Objective: find the share of In replaced by Al at which the linear thermal expansion coefficient at 300 K of InAs (zinc blende) reaches 4.27 ×10⁻⁶/K, within 0.06 ×10⁻⁶/K. Method: PBEsol calculations in VASP. Runs are available only at the following settings: 0, 25, 50, 75 and 100 %.

At 25 %, the first result is 4.82 ×10⁻⁶/K. With the value too high and no direction yet known, the next setting is 0 %. Result: 5.01 ×10⁻⁶/K. By a linear estimate, the target lies at about 97 %. Running at the nearest available setting, 100 %, gives 3.90 ×10⁻⁶/K. A straight line through the last two runs reaches the target at about 67 %. The nearest available setting is 75 %, which gives 4.23 ×10⁻⁶/K. The result meets the target of 4.27 ×10⁻⁶/K within tolerance. The search ends after four runs.

The table below lists every run described above, in order of execution.

```
share replaced (%)  linear thermal expansion at 300 K (×10⁻⁶/K)
25                                                         4.82
0                                                          5.01
100                                                        3.90
75                                                         4.23
```